The task in this entry is to find, among 11 crystals of space group Pm, one whose minimum optical phonon frequency is 46 cm⁻¹ within 3 cm⁻¹. Each candidate is calculated separately with GFN1-xTB in tblite.

For each candidate, the table gives its mean nearest-neighbour distance from earlier calculations.

```
candidate,mean nearest-neighbour distance (Å)
ZrSi5N8,1.774
Al2Ga4SbP5,2.416
AlGa5As6,2.472
Si5SnN8,1.766
Al2AsP,2.386
Si5GeN8,1.774
Al3BAs2P2,2.227
Si5Sn2Pb,2.467
Ga8Sb2As3P3,2.478
Si5PbN8,1.781
Si5Sn2C,2.224
```

In earlier results for crystals of space group Pm, crystals with a larger mean nearest-neighbour distance mostly had a lower minimum optical phonon frequency. I rely on this when picking the next candidate.

1. Si5Sn2Pb comes first and gives 26 cm⁻¹.
2. Too low. I therefore pick Al3BAs2P2, whose mean nearest-neighbour distance is smaller at 2.227 Å, and obtain 45 cm⁻¹.

The search is complete after two runs, since this is the crystal sought.